## Setting the volume per atom of SiO2 (P1) through the biaxial strain in the (001) plane

We search for the biaxial strain in the (001) plane that brings the volume per atom of SiO2 (P1) to 16.770 Å³ ± 0.040 Å³. All runs use PBEsol in VASP. Calculations can be done at -3.6, -2.4, -1.2 and 0 % only.

First run: 0 %, giving 17.259 Å³. So far the value is too high. We know that stretching a crystal usually gives it more volume. The search therefore moves to −2.4 % and obtains 16.767 Å³. This is within the tolerance, so the search ends.